Using r2SCAN in VASP, we search for the biaxial strain in the (001) plane at which the in-plane stress of Si3Sn2 (Cm) lies within 0.300 GPa of 1.482 GPa. The setting cannot be varied freely here, because results can be obtained at -2, -1, +1 and +2 % and at no other values.

We begin at -2 % and obtain -2.799 GPa.
So far the value is too low. Since more stretching needs more tensile stress, the next setting should lie on the side that corrects this, and we therefore try -1 %, which gives -1.402 GPa.
The straight line through the two latest runs meets the target at about +1.1 %. Taking the nearest available setting, +1 %, we find 1.329 GPa.
That is close enough to 1.482 GPa to meet the tolerance, and the search is therefore finished.